## Exercise: the biaxial strain in the (010) plane that gives WMoSi4 (P2) a chosen volume per atom

Exercise: at which biaxial strain in the (010) plane does the volume per atom of WMoSi4 (P2) reach 13.474 Å³, within 0.010 Å³? Calculations with SevenNet-0 in SevenNet answer this. Runs are possible only at -1.6, -0.8, 0, +0.8 and +1.6 %.

Run 1, at 0 %, gives 13.603 Å³.

With the value too high and given that stretching a crystal usually gives it more volume, the search moves to −1.6 %. Result: 13.471 Å³. This lies within the tolerance, so the search ends after two runs.